# Finding the right biaxial strain in the (001) plane for a target density in LuAu (CsCl type)

At which biaxial strain in the (001) plane does the density of LuAu (CsCl type) come to 14.10 g/cm³, within 0.02 g/cm³? I tried to answer this with r2SCAN calculations in VASP 6.6.1. I could only run the calculations at 0, +1, +2 and +3 %, so the answer has to come from those settings.

I started at 0 % and got 14.30 g/cm³. So far the value was too high. It is well established that stretching a crystal usually lowers its density, so the next setting to try was +1 %, and it gave 14.26 g/cm³. That step went the right way but not far enough, so I went further, to +2 %. It gives 14.11 g/cm³. That result lies within the tolerance, so three runs were all it took.